Finding the strain along [010] under uniaxial stress that gives Zn3CdTeSe3 (Cm) a chosen volume per atom

We want to find the strain along [010] under uniaxial stress at which the volume per atom of Zn3CdTeSe3 (Cm) comes to 25.13 Å³, to within 0.02 Å³, and use Stillinger-Weber calculations in LAMMPS 22 Jul 2025 for this purpose. It is worth keeping in mind that the runs are limited to a fixed set of settings, namely -3.6, -2.4, -1.2 and 0 %.

At 0 %, the starting point, the result is 25.35 Å³. Our current result is too high. We know from physics that stretching a crystal usually gives it more volume. This points to -1.2 % as the next setting, and the calculation gives 25.23 Å³.

Drawing a straight line through the last two results, we expect the target near -2.2 %. We run the closest available setting, -2.4 %, and obtain 25.12 Å³. Since this lies within the tolerance, no further runs are needed. In total the search took three runs.